## Matching a target basal-plane Drude plasma energy in WSi2 (I4/mmm) by varying the pressure

This search looks for the pressure that brings the basal-plane Drude plasma energy of WSi2 (I4/mmm) to 2.80 eV, with a tolerance of 0.01 eV, using PBEsol calculations run in GPAW 26.7.0. Only the settings 0, 4, 8, 12 and 16 GPa were available for the runs.

The initial setting is 12 GPa, and it gives 2.78 eV. The value is below the target. Since one run alone does not indicate the direction, we try 8 GPa, which gives 2.73 eV. The last step went the wrong way, so the next run is at 16 GPa, on the other side. It gives 2.83 eV. Since the settings 12 GPa and 16 GPa are neighbours and their results bracket the target of 2.80 eV without either falling within the tolerance, no available setting satisfies the requirement. The closest is 12 GPa, which gives 2.78 eV. A straight-line estimate puts the target at about 13.6 GPa.